At which strain along [100] under uniaxial stress does the volume per atom of Ti3VSi4 (Pmmm) come to 13.836 Å³, within 0.008 Å³? This question is addressed by PBEsol calculations performed with Quantum ESPRESSO. The search is restricted to the discrete settings -2.4, -1.2, 0, +1.2 and +2.4 %.

Starting at 0 %, we obtain 13.758 Å³.

The present value is too low. Because stretching a crystal usually gives it more volume, the appropriate next setting is +2.4 %, and this yields 13.831 Å³.

The target is reproduced within the tolerance, and the search terminates at this point.